### The bulk modulus of crystals of space group C2/m and a search for a chosen value

Here we search 12 crystals of space group C2/m for one whose bulk modulus comes to 180.42 GPa within 9.00 GPa. Calculations with PET-OMAD-S in UPET are run for one candidate at a time.

Earlier calculations already give the mean nearest-neighbour distance of each candidate, as listed in the following table.

```json
[
  {"candidate": "Sr", "mean nearest-neighbour distance (Å)": 4.1886},
  {"candidate": "TiTa2VC4", "mean nearest-neighbour distance (Å)": 2.1439},
  {"candidate": "Mg5Cd", "mean nearest-neighbour distance (Å)": 3.0798},
  {"candidate": "AlCu3Rh2O6", "mean nearest-neighbour distance (Å)": 1.8722},
  {"candidate": "Al6In", "mean nearest-neighbour distance (Å)": 2.8463},
  {"candidate": "Sc2GaBiN4", "mean nearest-neighbour distance (Å)": 2.1892},
  {"candidate": "Y2Al2SiGe", "mean nearest-neighbour distance (Å)": 2.7355},
  {"candidate": "Zn4TeSe2S", "mean nearest-neighbour distance (Å)": 2.5526},
  {"candidate": "Ge7C", "mean nearest-neighbour distance (Å)": 2.1757},
  {"candidate": "Co2PtSnO4", "mean nearest-neighbour distance (Å)": 1.9449},
  {"candidate": "YSc4N5", "mean nearest-neighbour distance (Å)": 2.2167},
  {"candidate": "Ti3CN2", "mean nearest-neighbour distance (Å)": 2.1029}
]
```

For crystals of space group C2/m, earlier results show that the mean nearest-neighbour distance and the bulk modulus mostly move in opposite directions, so that a larger mean nearest-neighbour distance goes with a lower bulk modulus. We used this trend to pick the next candidate.

The first candidate is Ge7C, and its bulk modulus comes out as 77.70 GPa.

Since we are below the target, we look for a smaller mean nearest-neighbour distance. For AlCu3Rh2O6 it is 1.8722 Å, and the result is 176.93 GPa.

So this is the crystal that was sought, and the search ends at this point.